This section searches 9 bismuth-doped crystals for a change in volume per atom of 2.26 % within 0.20 %, calculating one candidate at a time with PBE in Quantum ESPRESSO.

The following table lists the candidates together with their distance to the site's neighbours, taken from earlier calculations.

```
candidate  crystal structure                                                                defect  mean distance to neighbours (Å)
TiO                    P-62m                                            Bi-doped, cell of 36 atoms                            2.383
Si8GeSn                  R3m                                            Bi-doped, cell of 40 atoms                            2.662
Rb2TeS                    P3                                            Bi-doped, cell of 36 atoms                            2.568
NbN                  WC type                                            Bi-doped, cell of 36 atoms                            2.446
MgMn2Te3               P-3m1                                            Bi-doped, cell of 36 atoms                            3.194
Ti2CdNiO6                 R3                                            Bi-doped, cell of 40 atoms                            2.351
PbSe               rock salt                                            Bi-doped, cell of 32 atoms                            3.034
Si2GeSn                P-4m2  Bi-doped, +0.75% biaxial strain in the (001) plane, cell of 32 atoms                            2.712
La2TiPbO6                R-3                                            Bi-doped, cell of 40 atoms                            2.237
```

In earlier results for bismuth-doped crystals, the distance to the site's neighbours and the change in volume per atom mostly move in opposite directions, a larger distance to the site's neighbours corresponding to a smaller change in volume per atom. This trend directs the search.

The search begins with Bi-doped Rb2TeS. Its change in volume per atom is 0.66 %. This is too low, so a crystal with a smaller distance to the site's neighbours is taken next: Bi-doped La2TiPbO6, with a distance to the site's neighbours of 2.237 Å. It gives 4.60 %. The last two results, connected by a straight line, point to a distance to the site's neighbours of about 2.434 Å. The next candidate is therefore Bi-doped NbN, whose distance to the site's neighbours of 2.446 Å is closest. Its result is 2.34 %. Since this crystal matches the target of 2.26 %, the search concludes with it.